This entry determines the biaxial strain in the (100) plane at which NaLaTi2O6 (I-42m) attains a density of 5.08 g/cm³, within a tolerance of 0.02 g/cm³. The calculations use PBE and were run in VASP. It should be understood that results can be obtained solely at -2.4, -1.2, 0, +1.2 and +2.4 %.

The first run, at 0 %, gives 4.99 g/cm³.

The value obtained so far is too low. Since stretching a crystal usually lowers its density, the next run is made at -1.2 %, which gives 5.07 g/cm³. It agrees with the target of 5.08 g/cm³ within the tolerance, which concludes the search.